Which of these 8 crystals of the Cu3Au type reaches a Fermi velocity of 5.434 ×10⁵ m/s, within 0.400 ×10⁵ m/s? We find out by running HSE06 in VASP 6.6.1 on one candidate after another. Earlier calculations give us the volume per atom of every candidate, listed below.

| candidate | volume per atom (Å³) |
|---|---|
| InAg3 | 18.663 |
| Ag3Hg | 18.639 |
| ZnAg3 | 16.936 |
| AlPt3 | 14.598 |
| Ni3Sn | 12.505 |
| CdAg3 | 18.407 |
| AlPd3 | 14.549 |
| TiAl3 | 15.459 |

Earlier results give a guide for crystals of the Cu3Au type: when the volume per atom is larger, the Fermi velocity is mostly higher as well.

Starting with CdAg3, we get 16.174 ×10⁵ m/s. Since the result is above the target, we pick AlPd3, with a smaller volume per atom of 14.549 Å³. Result: 5.783 ×10⁵ m/s. That is within the tolerance, so the search is over.